Runs with PBEsol in Quantum ESPRESSO were carried out on B2AsP (P-4m2) to find the share of B replaced by Al that gives a lattice parameter c of 4.672 Å, within 0.050 Å. The choice of setting is confined to 0, 25, 75 and 100 %, as runs cannot be performed anywhere else.

A first run was made at 75 %, giving 5.313 Å.

A second run at 0 % was needed, because the value was too high and one run alone gives no direction. It yielded 4.653 Å.

As the target is reached within the tolerance, the search is stopped. Two runs were made in all.